The question here is which of 11 crystals of space group I4/mcm has a minimum direct gap of 1.9 eV, within 0.3 eV. I calculated the minimum direct gap for one candidate at a time with HSE06@PBE in GPAW. Before these calculations, I relaxed the crystal structures with PBEsol. The following table gives the known mean atomic mass for every candidate.

| candidate | mean atomic mass (u) |
|---|---|
| BaBe2N2 | 36.7 |
| KAgF4 | 37.2 |
| Cs3CdCl5 | 76.5 |
| SrBe2N2 | 26.7 |
| LiHF2 | 11.5 |
| SrSnO3 | 50.9 |
| TlAgI2 | 141.5 |
| KHF2 | 19.5 |
| NaHF2 | 15.5 |
| InTlTe2 | 143.6 |
| NaGaSe2 | 62.7 |

For crystals of space group I4/mcm, earlier results indicate that the minimum direct gap is mostly smaller where the mean atomic mass is higher. I chose the candidates accordingly.

1. A first calculation for LiHF2 gave 10.4 eV.
2. This is too high, so I turned to a crystal with a higher mean atomic mass: TlAgI2, whose mean atomic mass is 141.5 u. It gave 1.8 eV.

With this result inside the tolerance, this crystal is the one sought, found after two runs.